Among 15 crystals that contain lithium, which one has an effective hole mass of 0.86 mₑ (within 0.09 mₑ)? We compute candidates singly with r2SCAN+D3(BJ) in the unnamed plane-wave code.

We start from the band gap of the candidates, which earlier calculations provide and the following table shows.

\begin{tabular}{lrr}
\hline
candidate & structure & band gap (eV) \\
\hline
LiIn2AgTe4 & I-4 & 1.32 \\
Na7LiSe4 & P-43m & 2.85 \\
LiCuS & half-Heusler & 1.47 \\
LiPO2 & P3m1 & 1.76 \\
LiTaO2 & P6\_3/mmc & 2.14 \\
LiGa2AgSe4 & I-4 & 1.86 \\
LiIn2AgSe4 & I-4 & 1.32 \\
Na2Li2Ta3NbO12 & R3 & 3.83 \\
LiIn2AgS4 & I-4 & 1.78 \\
Na3Li5Se4 & P-43m & 3.45 \\
LiAsO2 & P3m1 & 2.09 \\
LiBiO2 & P-6m2 & 1.36 \\
Na2Li2TaNb3O12 & R3 & 3.73 \\
LiScO2 & R-3m & 4.40 \\
LiCuCl2 & R-3m & 2.59 \\
\hline
\end{tabular}

Among crystals that contain lithium, a larger band gap mostly goes with a larger effective hole mass, according to earlier results. This guides our choice of candidates. The search begins with LiCuS and obtains 0.53 mₑ. That is too low, so we take a crystal with a larger band gap: LiIn2AgS4, with 1.78 eV. It gives 0.56 mₑ. Too low, so we turn to a larger band gap and pick LiTaO2 (2.14 eV). The result is 0.66 mₑ. A linear estimate from the last two results suggests a band gap of roughly 2.86 eV. The closest remaining candidate is Na7LiSe4 (2.85 eV), which yields 0.86 mₑ. This meets the target 0.86 mₑ, so this crystal is the one we look for. The search ends after four runs.